### Determination of the strain along [001] under uniaxial stress at which Si3GeSn2N8 (Pm) attains a specified transverse strain

The aim is a transverse strain of 0.7 % (tolerance 0.1 %) for Si3GeSn2N8 (Pm), to be reached by adjusting the strain along [001] under uniaxial stress. All runs are carried out with SevenNet at the SevenNet-0 level. The available settings are restricted to -2.4, -1.2, +1.2 and +2.4 %.

At -1.2 %, a value of 0.3 % is obtained. A value that is too low has been obtained up to this point. Given that a crystal that is stretched in one direction usually shrinks across it, the next run is made at -2.4 %. The result is 0.6 %. With this result inside the tolerance, the search is complete after two runs.